The question addressed here was at which strain along [0001] under uniaxial stress the transverse strain of B2SbP (R3m) would equal −0.24 % to within 0.03 %. It was answered with r2SCAN+D4 calculations in VASP. The grid of settings comprised -3, -1.5, +1.5 and +3 % only.

A first calculation was made at +1.5 % and gave −0.16 %.

The run so far had given a value that was too high. The next setting, +3 %, was taken on the side indicated because a crystal that is stretched in one direction usually shrinks across it. It yielded −0.29 %. Between +1.5 % and +3 %, two adjacent settings, the results enclosed the target of −0.24 %, but neither came within the tolerance. The closer of the two was +3 %, which gave −0.29 %. By linear interpolation, the target would be reached at about +2.4 %.